**Finding a crystal with a set ionisation energy among sheets that contain antimony**

Goal: find among 12 sheets that contain antimony a crystal whose ionisation energy is 6.411 eV, within 0.080 eV. Each candidate was calculated separately with r2SCAN in VASP. Each candidate's band gap had been calculated earlier. These values are given below.

```
candidate     band gap (eV)
Ge3Sb2O9              4.689
BiSbI6                2.572
SbI3                  2.451
Bi2Sb4Te9             0.922
MnSb2F12              2.820
Ge3BiSb5Te12          0.909
BSb                   0.452
Pb3BiSb5Te12          1.051
Sn3BiSb5Te12          0.814
BaSb2Te4              1.014
SbAsO4                4.275
Pb3Bi5SbTe12          1.261
```

Earlier results for sheets that contain antimony showed that those with a larger band gap mostly have a higher ionisation energy. This guided the choice of candidates. The first candidate was Sn3BiSb5Te12, and its ionisation energy came out as 5.032 eV. This was too low, so a crystal with a larger band gap came next: BiSbI6, whose band gap is 2.572 eV. It gave 6.484 eV. That matched the target of 6.411 eV, and no further crystals were checked.